Finding the biaxial strain in the (001) plane that gives ZrTaCo4Si4 (Cmmm) a chosen mean nearest-neighbour distance

We want to know at which biaxial strain in the (001) plane the mean nearest-neighbour distance of ZrTaCo4Si4 (Cmmm) comes to 2.310 Å, allowing a deviation of 0.002 Å. Calculations with HSE06 in the unnamed code give the answer. Calculations are available at -1.6, -0.8, 0, +0.8 and +1.6 % and at no other settings.

The first run, at 0 %, gives 2.319 Å.

To correct a value that is too high, we use the fact that stretching a crystal usually moves its atoms apart. This leads to −0.8 %, and the run gives 2.309 Å.

That is close enough to 2.310 Å, and no further runs are needed.